Goal: find, among 8 films that contain selenium, one with an electron affinity of 3.61 eV (±0.05 eV). Each candidate is calculated in turn with PBE in SIESTA. All structures had been relaxed with PBEsol before these runs. The band gap of every candidate is already known from previous calculations:

| candidate | crystal structure | film | band gap (eV) |
|---|---|---|---|
| HgPb3Te3Se(010) | Amm2 | 18.2 Å | 0.60 |
| Pb3Te2Se(001) | Immm | 13.4 Å | 0.41 |
| Ca4Sb2Se(11-20) | P-6m2 | 5.0 Å | 1.06 |
| Pb5SeS4(11-20) | R-3m | 8.4 Å | 1.24 |
| Zn3Hg2SeS4(11-20) | R3m | 4.0 Å | 2.50 |
| Zn2SeS(100) | Pmn2_1 | 3.9 Å | 3.49 |
| Zn4CdSe5(100) | I-4m2 | 8.1 Å | 1.96 |
| SnPb4Se5(100) | I4/mmm | 8.6 Å | 0.82 |

Earlier results for films that contain selenium show that a larger band gap mostly goes with a smaller electron affinity, which guides the choice here. The first candidate is Ca4Sb2Se(11-20), with an electron affinity of 1.53 eV. Fell short. Next, HgPb3Te3Se(010), whose band gap is smaller at 0.60 eV, gives 3.89 eV. A linear estimate from the last two points gives a band gap of about 0.65 eV. SnPb4Se5(100) (0.82 eV) is nearest and gives 3.51 eV. The search stops here with no candidate found. Both the data so far and the guiding rule point to a band gap between 0.60 eV and 0.82 eV. No untried crystal has one in that range. The closest after three runs was the value for SnPb4Se5(100), 3.51 eV.